# Finding the strain along [110] under uniaxial stress that gives CaTiO3 (I4/mcm) a chosen transverse strain

At what strain along [110] under uniaxial stress does the transverse strain of CaTiO3 (I4/mcm) come to -0.15 %, give or take 0.03 %? This search answers the question with r2SCAN+D3(BJ) calculations run in the unnamed code. Runs are available at -1.5, -0.75, +0.75 and +1.5 % and at no other settings.

The search opens with a run at +1.5 %, which gives -0.29 %.

The value obtained so far is too low. Since a crystal that is stretched in one direction usually shrinks across it, the next run uses -0.75 %, which gives 0.15 %.

The linear estimate from the last two runs is about +0.78 %. The nearest setting we can use is +0.75 %, and it gives -0.14 %.

This is within the tolerance, so the search is complete.